The question was at which biaxial strain in the (100) plane Ge2SbPO (Cm) would have a volume per atom of 20.576 Å³, to within 0.040 Å³. Calculations with LDA in CP2K were used to answer it. For this question, the available settings were -2.25, -1.5, -0.75 and 0 %, and each run used one of these values.

A first run was made at 0 %. It gave 21.035 Å³. At this point the value was too high. From physics, stretching a crystal usually gives it more volume. Following this, -0.75 % was run next and gave 20.795 Å³.

A straight line through the last two runs reached the target at about -1.43 %. The nearest available setting was -1.5 %, which gave 20.552 Å³. Since this lay within the tolerance, no further runs were needed, and three runs had been made in total.